**Finding the biaxial strain in the (001) plane for a set volume per atom in AlGaIn2P4 (P-4m2)**

At which biaxial strain in the (001) plane does the volume per atom of AlGaIn2P4 (P-4m2) come to 23.640 Å³, within 0.020 Å³? Calculations with GFN1-xTB in tblite 0.8.0 answer this. Runs are possible at -1, -0.5, 0, +0.5 and +1 % only.

Starting at −0.5 %, the calculation gives 23.737 Å³.

The value so far is too high. Since stretching a crystal usually gives it more volume, the search moves to −1 %, which gives 23.639 Å³. This result is close enough to 23.640 Å³, and the search ends after two runs.